We asked at which thickness of a film with (11-20) faces the ionisation energy of CaGaGeH (P3m1) reaches 4.308 eV, to within 0.002 eV, and answered this with LAK calculations in VASP 6.6.1. The geometries entering these calculations come from a prior relaxation with PBE. The setting can take only the values 4.2, 6.2, 8.3 and 10.4 Å, and no other values were available for the calculations.

The search begins at 8.3 Å, with a result of 4.302 eV. This is too low, and a single run does not show in which direction to move, so a second run was made at 4.2 Å. It gives 4.190 eV. Since the last step went the wrong way, the next setting is 10.4 Å, on the opposite side, giving 4.308 eV. This is within the tolerance of the target, and the search ends here.